## Search among crystals of space group Pc for a target formation energy

Starting from 11 crystals of space group Pc, candidates were calculated one by one with MACE-MPA-0 in MACE to find one with a formation energy of -2.64 eV/atom, within 0.10 eV/atom.

Before the search, the mean nearest-neighbour distance of each candidate was already known from earlier calculations:

```
candidate   mean nearest-neighbour distance (Å)
ZrSnO4                                    2.059
GaInAsN                                   2.169
Ga4As3P                                   2.431
Al4As3P                                   2.427
Mg2SiGeN4                                 1.873
Zn2SiGeP4                                 2.312
In4As3P                                   2.628
ZrGeO4                                    1.884
Zn2SiGeAs4                                2.426
Ti3PdSi4                                  2.458
Na2ZnSiO4                                 1.859
```

For crystals of space group Pc, earlier results indicated that the formation energy is mostly higher where the mean nearest-neighbour distance is larger. This was used to pick candidates. The first candidate was In4As3P, with a formation energy of -0.24 eV/atom. This was too high, so a crystal with a smaller mean nearest-neighbour distance came next: ZrSnO4, with a mean nearest-neighbour distance of 2.059 Å. It gave -2.63 eV/atom. With -2.63 eV/atom, ZrSnO4 came within the tolerance, and the search stopped after two runs.